# Finding the biaxial strain in the (001) plane that gives Ga3AlN4 (Pm) a target mean nearest-neighbour distance

The question is which biaxial strain in the (001) plane brings the mean nearest-neighbour distance of Ga3AlN4 (Pm) to 1.9407 Å within 0.0010 Å. I calculate this with PET-OMat-S in UPET. I can give results for -1, 0, +1 and +2 % only, since these are the settings at which runs are possible.

Starting at -1 %, I get 1.9251 Å.

The value so far is too low. Since stretching a crystal usually moves its atoms apart, I moved to +1 %, which gave 1.9409 Å. This result is within the tolerance, which ends the search after two runs.